### Screening crystals of space group Cccm for a chosen value of the maximum atomic spin moment

Among 13 crystals of space group Cccm, we look for one with a maximum atomic spin moment of 3.64 μB, within 0.20 μB. Each candidate is calculated in turn, using PBE+U in VASP. The following table collects the volume per atom of the candidates, as found in earlier calculations.

```
candidate    volume per atom (Å³)
KLiFeO2                     13.83
BaFeBO4                     17.10
CsTlCoO2                    20.25
RbNaMnO2                    17.19
KNiAgO2                     15.99
Eu3Hf2S7                    25.22
BaEu2Zr2Te7                 36.73
RbLiNiO2                    14.21
KFeAgO2                     17.07
EuAl2S4                     23.80
KNaNiO2                     15.33
EuGa2Se4                    27.63
RbCoAgO2                    16.76
```

Earlier results for crystals of space group Cccm show that those with a larger volume per atom mostly have a larger maximum atomic spin moment. This guides the choice of the next candidate.

The search begins with EuAl2S4, which gives 6.74 μB.

The value exceeds the target, so we turn to a crystal with a smaller volume per atom. For KLiFeO2, at 13.83 Å³, the result is 3.64 μB.

Since the result lies within the tolerance, this is the crystal sought and no further candidates need checking.